The question was which of 9 crystals that contain antimony has a maximum zone-centre phonon frequency without LO shift of 125 cm⁻¹, within 8 cm⁻¹. The maximum zone-centre phonon frequency without LO shift had to be calculated with SCAN in VASP 6.6.1 for one candidate at a time.

Earlier calculations provide the mean nearest-neighbour distance for all of the candidates, which I list here.

```
candidate    structure  mean nearest-neighbour distance (Å)
Sr4Sb2O         I4/mmm                                 2.85
InAlSb2          P-4m2                                 2.72
InSb       zinc blende                                 2.83
Al4SbAs3         P-43m                                 2.50
AlGaSbAs          P3m1                                 2.52
GaSb       zinc blende                                 2.65
K3Sb             Fm-3m                                 3.65
AlSb       zinc blende                                 2.67
Al4Sb3As         I-42m                                 2.55
```

Among crystals that contain antimony, a larger mean nearest-neighbour distance has mostly gone together with a lower maximum zone-centre phonon frequency without LO shift in earlier results, and this guided the search.

The search began with InAlSb2, which gave 310 cm⁻¹. As the value was too high, I moved to K3Sb, whose mean nearest-neighbour distance of 3.65 Å is larger. It gave 124 cm⁻¹. This crystal is therefore the one sought, found after two runs.